**Tuning the volume per atom of Zr2SiGeO8 (I-4) by strain along [100] under uniaxial stress**

I now ask what strain along [100] under uniaxial stress brings the volume per atom of Zr2SiGeO8 (I-4) to 10.181 Å³, allowing a tolerance of 0.007 Å³. To find out, I carried out a series of rigid-ion Morse calculations in LAMMPS. Calculations are available only at the following settings: -1.6, -0.8, 0, +0.8 and +1.6 %.

The first run, at 0 %, gives 10.248 Å³.

It is known that stretching a crystal usually gives it more volume. With the current value too high, this points me towards -1.6 %, where the result is 10.186 Å³. This lies within the tolerance of the target, so I end the search here, after two runs.